**Searching films that contain scandium for a target density of states near the Fermi level**

Among 9 films that contain scandium, we want the one whose density of states near the Fermi level lies within 0.03 states/eV per atom of 0.35 states/eV per atom. We calculate the density of states near the Fermi level for one candidate at a time with PBE, using CP2K 2026.2. Previous calculations provide the mean nearest-neighbour distance for every candidate:

```
candidate         crystal structure                     film  mean nearest-neighbour distance (Å)
ScPb2Se3(001)                     –   8 Å, Pb at the surface                               2.8157
ScMn2Se3(001)                     –   8 Å, Mn at the surface                               2.6427
ScTaAl2(100)                 Pmn2_1                    7.6 Å                               2.7559
MgSc6Al3Ag2(110)                  –   7 Å, Ag at the surface                               2.9127
MgSc6Zn2Al3(110)                  –   7 Å, Zn at the surface                               2.9232
Li5Sc2(110)                       –  11 Å, Sc at the surface                               3.0245
LaSc2Se3(001)                     –   9 Å, Sc at the surface                               2.8270
LiSc(0001)                        –  10 Å, Sc at the surface                               3.0527
YSc2N3(10-10)                 P-3m1                    8.5 Å                               2.1075
```

In earlier results for films that contain scandium, candidates with a larger mean nearest-neighbour distance mostly showed a higher density of states near the Fermi level. That trend guides the selection here.

1. The calculation for ScPb2Se3(001), our first candidate, returns 0.57 states/eV per atom.
2. That is above the target, so the next candidate should have a smaller mean nearest-neighbour distance: ScTaAl2(100), whose mean nearest-neighbour distance is 2.7559 Å. It gives 0.83 states/eV per atom.
3. The rule of thumb failed for ScTaAl2(100), whose result moved away from the target. Mean nearest-neighbour distance is only part of the picture, and the search goes on. Since the value is too high, the next choice is YSc2N3(10-10), whose mean nearest-neighbour distance of 2.1075 Å is smaller. It yields 0.35 states/eV per atom.

That result is within the tolerance, so this crystal is the one sought.